## Searching crystals that contain barium for a wanted elastic constant C12

Which of these 9 crystals that contain barium has an elastic constant C12 of 100.1 GPa, within 4.0 GPa? I answered this with PBE calculations in CP2K, one candidate after another. The mean nearest-neighbour distance of each candidate is known from earlier calculations:

| candidate | mean nearest-neighbour distance (Å) |
|---|---|
| BaSrZr2O6 (I-42m) | 2.2481 |
| Ba3BiAs (P6_3/mmc) | 3.3206 |
| BaCd2As2 (P-3m1) | 2.9074 |
| BaSrHf2O6 (I-42m) | 2.2268 |
| Ba3Sc2S6 (I4/mmm) | 2.6672 |
| Ba2TiTaO6 (Fm-3m) | 2.2006 |
| BaVO3 (cubic perovskite) | 2.1561 |
| BaCa2AsP (P4mm) | 2.8734 |
| BaSrSO (R3m) | 2.8540 |

I rely on a trend seen in earlier results for crystals that contain barium: those with a larger mean nearest-neighbour distance mostly have a lower elastic constant C12.

The first candidate is BaCa2AsP, and its elastic constant C12 comes out as 9.6 GPa.

Too low, so I move to a smaller mean nearest-neighbour distance and pick BaVO3 (2.1561 Å). The result is 99.5 GPa.

This crystal meets the target within the tolerance, and I stopped after two runs.